### A target electron affinity among films with (010) faces

The search covers 10 films with (010) faces. Target: an electron affinity of 4.058 eV, within 0.060 eV. Each candidate is calculated in turn, with r2SCAN in GPAW 26.7.0. The table lists the band gap for each candidate. The values come from earlier calculations.

```
candidate        crystal structure    film  band gap (eV)
Al2GaBi3(010)                 Imm2  20.2 Å           0.28
ZrGeO4(010)                 P2_1/c   4.7 Å           3.47
ZnBeHgTe3(010)                  Cm   8.5 Å           1.99
Sn3Te2Se(010)                 C2/m  13.1 Å           0.69
PbSO3(010)                  P2_1/m  10.8 Å           3.43
Al4SbAs3(010)                   Cm  10.3 Å           1.03
CaH2(010)                     Pnma   5.4 Å           3.88
HfTiO4(010)               P2_12_12   5.1 Å           3.38
BiSI(010)                     Pnma   6.2 Å           1.77
GaIn2Sb2As(010)               Imm2  13.3 Å           0.27
```

Earlier results for films with (010) faces show a trend. Those with a larger band gap mostly have a smaller electron affinity. This guides the choice.

1. The opening candidate, PbSO3(010), yields 2.859 eV.
2. The result is too low. Next is BiSI(010), with a smaller band gap (1.77 eV). It gives 4.037 eV.

This is the crystal sought. The search ends.